Finding the number of layers that gives ZnCd3Se4 (I-42m) the minimum direct gap we want

We run the unnamed code with PBE+D3(BJ) on ZnCd3Se4 (I-42m) and change the number of layers until the minimum direct gap lands on 1.405 eV, within 0.060 eV. The settings we can actually compute are 1, 2, 3 and 5 layers, and that is the full list.

We start at 3 layers and get 1.164 eV. We need a higher value but can't tell the direction from one run, so we check 1 layer. It gives 2.046 eV. The results at 1 layer and 3 layers lie on either side of the target, so we pick 2 layers in between and get 1.433 eV. That falls inside the tolerance around the target, and we are done after three runs.